Adjusting biaxial strain in the (001) plane to reach a target minimum direct gap for ZnGeN2 (Pna2_1)

The aim here is to find the biaxial strain in the (001) plane for which ZnGeN2 (Pna2_1) has a minimum direct gap of 1.49 eV, to within 0.01 eV. Calculations were carried out with GPAW at the PBE level. Runs are available at -2.4, -1.2, 0, +1.2 and +2.4 % and at no other settings.

We began at -2.4 %, which yields 1.77 eV. Since the first run was made at an extreme setting and the value obtained was too high, the remaining settings all lie on one side. Of these, 0 % is the next, and it gives 1.71 eV. The last step went in the right direction but not far enough, so the next run was made further on, at +1.2 %. It gives 1.64 eV. A straight line through the last two runs reaches the target at about +3.8 %. The nearest available setting is +2.4 %, which gives 1.49 eV. With the target of 1.49 eV now matched within the tolerance, the search ends after four runs.